The aim is to find the pressure at which TiTaPd2Si4 (Pm) has a lattice parameter c of 6.6408 Å, within 0.0100 Å. Each run is a MACE-MPA-0 calculation in MACE. The search is limited to the settings 0, 2.5, 5 and 10 GPa, since runs are possible there and nowhere else.

At 5 GPa, the first value is 6.7312 Å.
So far the result is too high. It is known that pressure usually shortens the lattice parameters. This points to 10 GPa as the next setting, which gives 6.6434 Å.
That meets the target within the tolerance, so the search finishes with two runs.